Calculations with PET-OMAD-S in UPET are used to find which of 10 films with (0001) faces has a surface energy of 0.7 J/m² to within 0.1 J/m², treating one candidate at a time. The table below lists the mean nearest-neighbour distance of each candidate, as obtained in earlier calculations.

| candidate | crystal structure | film | mean nearest-neighbour distance (Å) |
|---|---|---|---|
| Pt2Si3(0001) | P6_3/mmc | 18.0 Å | 2.4336 |
| Cu(0001) | hcp | 16.6 Å | 2.5153 |
| TaW3(0001) | R-3m | 3.7 Å | 2.5139 |
| Si3N4(0001) | P6_3/m | 5.9 Å | 1.6630 |
| RbMo3Te3(0001) | P6_3/m | 9.1 Å | 2.8127 |
| ZnSnO3(0001) | R-3 | 14.0 Å | 1.9929 |
| Na3Bi(0001) | P6_3/mmc | 19.3 Å | 3.1573 |
| BaPb3(0001) | R-3m | 14.3 Å | 3.3437 |
| Ru3W(0001) | P6_3/mmc | 6.5 Å | 2.6021 |
| Ag(0001) | R-3m | 14.0 Å | 2.8558 |

In earlier results for films with (0001) faces, the mean nearest-neighbour distances and surface energies mostly move in opposite directions: a larger mean nearest-neighbour distance goes with a lower surface energy. The search draws on this. Beginning with Pt2Si3(0001), the calculation yields a surface energy of 1.3 J/m². To bring the result down, a candidate with a larger mean nearest-neighbour distance is needed. The next calculation is for RbMo3Te3(0001), with a mean nearest-neighbour distance of 2.8127 Å, and gives 0.8 J/m². The result matches the target of 0.7 J/m² within the tolerance, so this crystal is the one sought, found after two runs.